### Search of crystals that contain gallium for a wanted band gap

Among 11 crystals that contain gallium, one with a band gap of 1.6 eV, within 0.2 eV, was to be found. Candidates were calculated one at a time with TASK in VASP 6.6.1. Structural relaxation had been carried out beforehand with r2SCAN. The mean atomic mass is already known for every candidate and is listed below:

```
candidate          mean atomic mass (u)
GaIn2AsP2 (Cm)                    72.71
MnCrGa (I4mm)                     58.89
Ga2S3 (Cc)                        47.13
TiMn2Ga5 (I4/mmm)                 63.29
Al5GaN6 (P3m1)                    24.06
GaAgO2 (R-3m)                     52.40
ScGaN2 (Pmmn)                     35.67
AlGaAg2O4 (P-3m1)                 47.06
Ga2InSb3 (Imm2)                  103.26
NbGaO4 (P2/c)                     37.77
Al2GaSbAs2 (P3m1)                 65.88
```

Earlier results for crystals that contain gallium show that those with a higher mean atomic mass mostly have a smaller band gap, and this was used to guide the choice of candidates.

The search was started with TiMn2Ga5, which gave 0.0 eV. Too low, so the search moved to a lower mean atomic mass, choosing NbGaO4 at 37.77 u. It gave 4.1 eV. By a linear estimate through the last two results, the target lies at a mean atomic mass of about 53.33 u. Among the remaining candidates, GaAgO2 is closest, at 52.40 u, and gave 1.7 eV. This agrees with the target of 1.6 eV within the tolerance, and the search was concluded with this crystal. In total, three runs were made.